# A target Young's modulus among crystals of four elements

One candidate at a time, the Young's modulus of 13 crystals of four elements is calculated with MACE-MPA-0 in MACE 0.3.16 until one comes to 275 GPa within 10 GPa.

Below is the volume per atom of each candidate, taken from earlier calculations.

```json
[
  {"candidate": "Ca2TiTaO6", "structure": "Fm-3m", "volume per atom (Å³)": 12.435},
  {"candidate": "Ce2LuYO6", "structure": "Pm", "volume per atom (Å³)": 14.410},
  {"candidate": "AlGa3SbAs3", "structure": "P3m1", "volume per atom (Å³)": 25.274},
  {"candidate": "ZrHfTiN3", "structure": "Imm2", "volume per atom (Å³)": 11.271},
  {"candidate": "Hf2V2WC5", "structure": "R-3m", "volume per atom (Å³)": 10.595},
  {"candidate": "Sr2TiNbO6", "structure": "Fm-3m", "volume per atom (Å³)": 12.954},
  {"candidate": "ZrTa8AlC6", "structure": "P-6m2", "volume per atom (Å³)": 13.106},
  {"candidate": "MnFeNi9Pt", "structure": "P4mm", "volume per atom (Å³)": 11.616},
  {"candidate": "ScZn3InO6", "structure": "R3m", "volume per atom (Å³)": 12.918},
  {"candidate": "Mn2HgSe2S", "structure": "Imm2", "volume per atom (Å³)": 26.344},
  {"candidate": "ZrNbCrN3", "structure": "P3m1", "volume per atom (Å³)": 10.467},
  {"candidate": "AlBAsN", "structure": "Pmc2_1", "volume per atom (Å³)": 13.115},
  {"candidate": "La2NbCoS6", "structure": "P4/mmm", "volume per atom (Å³)": 20.426}
]
```

The choice is guided by earlier results for crystals of four elements: where the volume per atom is larger, the Young's modulus is mostly lower.

A first calculation, for Ca2TiTaO6, gives 199 GPa.

Below target. Next is ZrNbCrN3, whose volume per atom is smaller, at 10.467 Å³. It returns 274 GPa.

That matches the target of 275 GPa within the tolerance, so this is the crystal looked for, found after two runs.